### Reaching a target lattice parameter c in GaBSbAs (R3m) through the pressure

To find the pressure at which GaBSbAs (R3m) has a lattice parameter c of 24.46 Å (within 0.06 Å), I ran LDA calculations in CP2K. Only 0, 2.5, 5 and 7.5 GPa are available as settings for the runs.

I started at 0 GPa, which gives 24.93 Å. So far the value is too high. The next setting follows from the fact that pressure usually shortens the lattice parameters, which points to 2.5 GPa. Its result is 24.49 Å. With this result inside the tolerance, the search is complete after two runs.